Here the search runs over 15 lead-doped crystals that contain aluminium, seeking a substitution energy of 1.32 eV within 0.30 eV. We compute one candidate at a time, with PBEsol in the unnamed plane-wave code. We already have the distance to the site's neighbours for each candidate from previous calculations:

```
candidate   crystal structure                                                                defect  mean distance to neighbours (Å)
AlGaIn3Sb5                R3m                                            Pb-doped, cell of 40 atoms                             2.92
AlCu                     C2/m                                            Pb-doped, cell of 30 atoms                             2.86
AlGa2SbP2                Imm2  Pb-doped, −2.25% biaxial strain in the (001) plane, cell of 30 atoms                             2.75
TaAl3                  I4/mmm                                            Pb-doped, cell of 36 atoms                             2.89
Al2CoAg                P4/mmm                                            Pb-doped, cell of 32 atoms                             2.65
Al3Rh2Ru               P4/mmm                                            Pb-doped, cell of 24 atoms                             2.67
GaAlP2                   P3m1                                            Pb-doped, cell of 36 atoms                             2.66
AlGaIn2Sb4               P3m1  Pb-doped, −2.4% biaxial strain in the (0001) plane, cell of 32 atoms                             2.90
AlAgTe2                 I-42d                                            Pb-doped, cell of 32 atoms                             3.07
MnAl12                   Im-3                                            Pb-doped, cell of 26 atoms                             2.91
AlAgHg2S4               I-42m                                            Pb-doped, cell of 40 atoms                             2.82
AlIn3P4                 P-42m   Pb-doped, −2.4% biaxial strain in the (001) plane, cell of 32 atoms                             2.67
Sr2NbAlO6               Fm-3m                                            Pb-doped, cell of 40 atoms                             2.18
Sc3AlN4                  R-3m                                            Pb-doped, cell of 32 atoms                             2.28
Al2GaCo3               P4/mmm                                            Pb-doped, cell of 24 atoms                             2.56
```

The choice is guided by what earlier results show for lead-doped crystals that contain aluminium, namely that a larger distance to the site's neighbours mostly comes with a lower substitution energy.

We calculate Pb-doped AlGaIn3Sb5 first and obtain 0.87 eV. Since this falls short, we choose a candidate with a smaller distance to the site's neighbours, namely Pb-doped AlCu (2.86 Å). Its result is 1.61 eV. So this crystal is the answer, matching 1.32 eV closely enough.